# NbVWS8 (Cm): pressure required for a given volume per atom

This report covers a search for the pressure that gives NbVWS8 (Cm) a volume per atom of 25.2 Å³ within 0.1 Å³, based on r2SCAN+D3(BJ) calculations in VASP. The search is confined to 0, 1, 2 and 3 GPa, since runs are possible at these settings only.

At 0 GPa, the first calculation yields 27.1 Å³. The result so far is too high, and pressure lowers the volume per atom. On that basis the search continues with 1 GPa, which returns 25.9 Å³.

Fitting a straight line to the last two results puts the target near 1.6 GPa. A run at 2 GPa, the nearest available setting, yields 25.1 Å³. That meets the target of 25.2 Å³ within the set tolerance, so no further runs are needed.